For TaNbAl6 (C2/m) we seek the biaxial strain in the (001) plane that brings its density to 5.75 g/cm³, allowing a tolerance of 0.02 g/cm³. The calculations are run with PBE in GPAW. The settings at which a run can be made are -2, -1, 0, +1 and +2 %, and none besides.

The opening run is made at 0 %, and it returns 5.66 g/cm³. It is known that stretching a crystal usually lowers its density. With the present result too low, that points us towards -1 %, and the calculation there gives 5.74 g/cm³. So -1 % is the answer, since it gives 5.74 g/cm³. This took two runs.